The question is which biaxial strain in the (0001) plane brings the minimum optical phonon frequency of ScAlN2 (P3m1) to 191.2 cm⁻¹, with a tolerance of 2.0 cm⁻¹. It is answered with PBE calculations in Quantum ESPRESSO 7.5. No runs can be made at settings other than -3, -1.5, 0, +1.5 and +3 %.

The initial run is at 0 %. It gives 202.9 cm⁻¹.
This is above the target, and one run does not show which direction lowers it, so a second run is made at +3 %. It gives 228.9 cm⁻¹.
From a straight line through the two latest points, the target lies at about −1.4 %. At −1.5 %, the nearest setting, the result is 191.0 cm⁻¹.
The value falls inside the tolerance, which ends the search.